Among 10 crystals of space group R-3, the aim is to find a crystal with a maximum zone-centre phonon frequency without LO shift of 648 cm⁻¹, within 9 cm⁻¹. Each candidate is calculated in turn, using SevenNet-l3i5 in SevenNet 0.13.0. For each candidate, the bulk modulus is known from previous calculations. The values are as follows.

| candidate | bulk modulus (GPa) |
|---|---|
| SnPbBi2O6 | 62.2 |
| Al3GaS6 | 70.3 |
| Li2NbAsO6 | 164.2 |
| Sc2SnPbO6 | 114.2 |
| La2TiPbO6 | 86.9 |
| La2ZrPbO6 | 87.1 |
| CdPtCl6 | 29.4 |
| Li8GeO6 | 94.5 |
| La2HfPbO6 | 94.1 |
| Na2Ca6BiSbO12 | 79.7 |

For crystals of space group R-3, a higher bulk modulus has mostly been found together with a higher maximum zone-centre phonon frequency without LO shift in earlier results. The search uses this to decide which candidate to calculate next. The search starts with Li8GeO6, and the calculation gives 616 cm⁻¹. The result falls short of the target, so the search moves to Sc2SnPbO6, whose bulk modulus of 114.2 GPa is higher. It gives 643 cm⁻¹. This crystal is therefore the one the search was looking for, and the search ends after two runs.